Finding the pressure that gives Ag2PSe (R-3m) a chosen mean nearest-neighbour distance

The task: find the pressure at which Ag2PSe (R-3m) has a mean nearest-neighbour distance of 2.5650 Å, give or take 0.0030 Å. Calculations with PBEsol, run in VASP, will answer it. Before you choose, check which settings are available. The calculations exist only for 0, 2.5, 5 and 7.5 GPa.

As a first run, we take 7.5 GPa. This gives 2.5500 Å. So far the value is too low. Since pressure usually brings the atoms closer together, the next setting should lie on the side this points to, so we try 5 GPa. It gives 2.5661 Å. This result is close enough to the target of 2.5650 Å, and the search stops here after two runs.